The question is which of 13 crystals that contain tin has a formation energy of -0.28 eV/atom, within 0.04 eV/atom. The formation energy is calculated with PBE+D3(BJ) in VASP, one candidate at a time. The table below lists the mean nearest-neighbour distance of each candidate. These values come from earlier calculations.

| candidate | mean nearest-neighbour distance (Å) |
|---|---|
| PtSnTe4 (P2/m) | 2.7739 |
| HfSn3Se3S5 (Pm) | 2.6024 |
| Sn3Se4S2 (C2/m) | 2.6486 |
| CdSn5O6 (Pm) | 2.1822 |
| SrCa2SnF8 (P4mm) | 2.2513 |
| Ti2NbSnS8 (P-1) | 2.4483 |
| TiSn3Se4S4 (P3m1) | 2.5945 |
| SnSe2 (P6_3mc) | 2.7320 |
| Sn2Te3Se (Cm) | 2.9066 |
| TiSnTe4 (P-3m1) | 2.8637 |
| VSnSe2S2 (P3m1) | 2.5188 |
| PtSnTe4 (P-3m1) | 2.8557 |
| Pt2SnS6 (P-3m1) | 2.4525 |

The choice of candidate relies on earlier results for crystals that contain tin. In those results, the formation energy is mostly higher where the mean nearest-neighbour distance is larger.

1. For Pt2SnS6, the first candidate, the formation energy is -0.48 eV/atom.
2. The last result is too low. A larger mean nearest-neighbour distance should help, so VSnSe2S2 (2.5188 Å) is calculated. It gives -0.54 eV/atom.
3. VSnSe2S2 did not follow the tendency. Its result is further from the target. The mean nearest-neighbour distance is not the whole story, and the search goes on. We fell short. So we pick TiSn3Se4S4, which has a larger mean nearest-neighbour distance of 2.5945 Å. The result is -0.62 eV/atom.
4. This goes against the rule of thumb. TiSn3Se4S4 moved the result away from the target. Factors other than the mean nearest-neighbour distance play a part. Since the result is too low, the next candidate has a larger mean nearest-neighbour distance. SnSe2, with 2.7320 Å, gives -0.37 eV/atom.
5. By a straight line through the last two results, the target lies near a mean nearest-neighbour distance of 2.7815 Å. The next candidate is PtSnTe4 (P2/m), with 2.7739 Å. It gives -0.27 eV/atom.

This crystal reaches -0.28 eV/atom within the tolerance. The search stops here.